We want the biaxial strain in the (001) plane at which SiO2 (rutile) has a volume per atom of 8.149 Å³. A deviation of up to 0.020 Å³ is acceptable. The calculations use PW91 in Quantum ESPRESSO 7.5. Only the settings -0.8, 0, +0.8 and +1.6 % are open to us.

At +1.6 %, the first run yields 8.206 Å³. So far the value is too high. We know that stretching a crystal usually gives it more volume. The search therefore moves to 0 %. The result is 8.011 Å³. A straight line through the last two runs reaches the target at about +1.13 %. The nearest available setting is +0.8 %. It gives 8.108 Å³. The target of 8.149 Å³ is bracketed by +0.8 % and +1.6 %. There is no setting between these two. Neither result is within the tolerance. We report +0.8 % as closest, with 8.108 Å³. A straight line between the two results hits the target at roughly +1.13 %.